# Finding the pressure that gives AlGa3O6 (Cm) the wanted volume per atom

We look for the pressure at which AlGa3O6 (Cm) has a volume per atom of 10.53 Å³, within 0.02 Å³, and run PBE calculations in CP2K to find it. We can run the calculations only at 0, 2, 4 and 8 GPa.

The first run, at 0 GPa, gives 10.79 Å³. With the value too high, we turn to 4 GPa, because pressure lowers the volume per atom. This run gives 10.53 Å³. The result falls within the tolerance, and we stop after two runs.